We want to find the pressure at which Ce3ZrO8 (C2/m) has a minimum direct gap of 2.42 eV, within 0.01 eV. The runs are done with r2SCAN, using the unnamed plane-wave code. It is worth stating the constraint explicitly: the only settings available for runs are 0, 5, 10 and 20 GPa.

We begin at 5 GPa and obtain 2.35 eV. The result lies below the target, and one run alone does not tell us the direction. At 0 GPa we get 2.26 eV. From a linear estimate based on the last two runs, the target should lie near 8.9 GPa. The run at 10 GPa, as close as the settings allow, gives 2.42 eV. With this the target of 2.42 eV is reached within the tolerance, and the search ends after three runs.